Problem: which of 8 crystals that contain copper has a longitudinal speed of sound of 6.6 km/s within 0.1 km/s? The longitudinal speed of sound is calculated one candidate at a time with SevenNet-0+D3(BJ) in SevenNet 0.13.0.

The volume per atom of each candidate is known from earlier calculations and is listed below.

| candidate | volume per atom (Å³) |
|---|---|
| CuBSeS (I2_12_12_1) | 15.1 |
| GaInCu2O4 (P-3m1) | 12.5 |
| Y2InCu3O6 (C2/m) | 14.9 |
| YIn2Cu3O6 (C2/m) | 14.4 |
| GaCuS2 (Amm2) | 18.6 |
| Nb4Cu2O11 (C2/m) | 14.1 |
| ScGaCu2O4 (C2/m) | 12.0 |
| NbCuO3 (R-3c) | 11.2 |

The choice is guided by earlier results for crystals that contain copper, in which a larger volume per atom was mostly accompanied by a lower longitudinal speed of sound. Starting with GaCuS2, the calculated longitudinal speed of sound is 4.6 km/s. The value is below the target, which calls for a smaller volume per atom. GaInCu2O4, at 12.5 Å³, gives 5.4 km/s. The result falls short of the target. The next candidate has a smaller volume per atom: NbCuO3 (11.2 Å³), giving 6.8 km/s. A linear estimate gives about 11.4 Å³ for the volume per atom required. Among the candidates not yet calculated, ScGaCu2O4 is closest at 12.0 Å³. Its result is 6.1 km/s. For the target of 6.6 km/s, the results so far and the search rule place the volume per atom of the wanted crystal between 11.2 Å³ and 12.0 Å³. None of the untried candidates falls within these bounds. The nearest value found was 6.8 km/s, for NbCuO3.